Calculations with HLE17 in VASP locate the biaxial strain in the (100) plane that brings the band gap of HgCl2 (Pnma) to 3.72 eV, within 0.01 eV. Before these calculations, the structures were relaxed with HSE06+D3. The computed data cover only the settings 0, +1.5, +3 and +4.5 %.

Initially, at 0 %, the value is 3.56 eV. Since the result at the extreme setting was already too low, the search continues on the one remaining side with +1.5 %, which gives 3.61 eV.

By a straight line through the two latest runs, the target lies at about +4.8 %, so +4.5 % is next, giving 3.71 eV. This meets the target of 3.72 eV: at +4.5 % the value is 3.71 eV, after three runs.